The target is a band gap of 2.310 eV ± 0.006 eV for Ba2HfTiO6 (P4/mmm). The required biaxial strain in the (001) plane is found from PBEsol runs in VASP. The accessible settings are restricted to -0.75, 0, +0.75 and +1.5 %.

A first calculation at 0 % yields 2.287 eV. Since the result is too low and a single run fixes no direction, −0.75 % is tried next and gives 2.312 eV. This is within tolerance, and the search ends.